SiGeO4 (P-42_1m), density. Want 5.132 g/cm³, within 0.010 g/cm³. Will scan biaxial strain in the (001) plane. PBEsol calculations in VASP 6.6.1. We can compute at -1, 0, +1 and +2 % and at no other settings.

Run 1, at +1 %, gives 5.213 g/cm³. +2 % is next, because stretching a crystal usually lowers its density and the value so far is too high. It gives 5.138 g/cm³. This is within the tolerance of the target. The search ends.